This search runs through 11 films that contain cobalt to find a density of states near the Fermi level of 0.889 states/eV per atom, allowing 0.020 states/eV per atom. Calculations with PBEsol in Quantum ESPRESSO 7.5 are done for one crystal at a time. Earlier calculations give the mean nearest-neighbour distance for every candidate. The values are as follows.

```
candidate,crystal structure,film,mean nearest-neighbour distance (Å)
Al6Co2NiRu3(10-10),P-3m1,3.6 Å,2.3909
CoNiPt2(110),Pmmm,6.4 Å,2.5696
FeCo2NiB2(110),Fmm2,3.6 Å,1.9576
CoCuRu(001),–,"11 Å, Ru at the surface",2.4493
CoNiCu(001),–,"11 Å, Ni at the surface",2.4023
Co3Ag(100),Pmmn,8.2 Å,2.4325
AlCo2Ru2(001),–,"7 Å, Co at the surface",2.5110
Co2W2BP(010),Pmn2_1,11.7 Å,2.2116
MnGaCo2(110),Heusler,4.0 Å,2.4058
Co2MoB4(001),Immm,18.5 Å,1.9215
FeCoNi(010),Imm2,7.0 Å,2.4293
```

Among films that contain cobalt, a larger mean nearest-neighbour distance has mostly gone with a higher density of states near the Fermi level in earlier results. The choice of candidates follows this.

The calculation for CoNiCu(001), the first candidate, yields 1.140 states/eV per atom. The result exceeds the target. The next candidate should have a smaller mean nearest-neighbour distance, and Co2W2BP(010), at 2.2116 Å, is chosen. It yields 0.834 states/eV per atom. A value below the target calls for a larger mean nearest-neighbour distance. The choice is Al6Co2NiRu3(10-10), whose mean nearest-neighbour distance is 2.3909 Å, and its result is 0.863 states/eV per atom. The search yields no result. By the rule of the search and the values obtained so far, the required mean nearest-neighbour distance is between 2.3909 Å and 2.4023 Å. The candidates not yet tried all fall outside this range. The closest value, 0.863 states/eV per atom, belongs to Al6Co2NiRu3(10-10).